## Fe4Co (Fmmm): density controlled by biaxial strain in the (001) plane

At what biaxial strain in the (001) plane does Fe4Co (Fmmm) have a density of 7.99 g/cm³, within 0.02 g/cm³? Calculations with EAM in LAMMPS 22 Jul 2025 answer this. Calculations are available only at the following settings: -1, 0, +1 and +2 %.

Starting at 0 % yields 8.09 g/cm³. The value so far is too high. Since stretching a crystal usually lowers its density, the next setting is +1 %, on the side this points to. It gives 7.99 g/cm³. That result meets the target of 7.99 g/cm³ within the tolerance, so no further runs are needed.